## The biaxial strain in the (0001) plane required for a target density in Sn2SeS3 (R-3m)

A series of r2SCAN calculations with the unnamed plane-wave code was used to identify the biaxial strain in the (0001) plane at which the density of Sn2SeS3 (R-3m) comes to 4.73 g/cm³, within 0.02 g/cm³. Calculations are available only at the following settings: -2.4, -1.2, 0, +1.2 and +2.4 %.

The first setting, 0 %, gives a value of 4.65 g/cm³. Because stretching a crystal usually lowers its density, a value that is too low indicates on which side the target lies. The next run was therefore made at −2.4 % and yielded 4.83 g/cm³. A straight line through the last two runs reaches the target at about −1.1 %. The nearest available setting, −1.2 %, gives 4.74 g/cm³. This agrees with the target of 4.73 g/cm³ within the tolerance, and the search ends after three runs.